# Matching a target minimum direct gap within a set of crystals that contain indium

Among 11 crystals that contain indium, we look for one whose minimum direct gap comes to 1.75 eV, with a tolerance of 0.07 eV. We compute the minimum direct gap candidate by candidate, using revPBE in GPAW 26.7.0. The crystal structures come from an earlier relaxation with PBE. We already know the mean atomic mass of all candidates, as the following table shows.

| candidate | mean atomic mass (u) |
|---|---|
| NaInBr4 (R-3m) | 76 |
| AlIn3As2P2 (Cm) | 73 |
| AlIn3O6 (R3) | 47 |
| AlInP2 (R3m) | 51 |
| ScAlInN3 (P3m1) | 38 |
| Ga3InO6 (R3) | 42 |
| InAlN2 (I4_1/amd) | 42 |
| Ga3InAs3P (Pmm2) | 72 |
| InP (wurtzite) | 73 |
| YAlInN3 (P3m1) | 45 |
| ScIn3O6 (R3) | 49 |

For crystals that contain indium, earlier results link a higher mean atomic mass to a smaller minimum direct gap in most cases, and this guides the choice.

We start with AlInP2, whose minimum direct gap comes out at 1.53 eV.

Since the last value is too low, the next candidate is AlIn3O6, with a lower mean atomic mass of 47 u. We obtain 1.75 eV.

The search stops here, after two runs, because this crystal meets the target closely enough.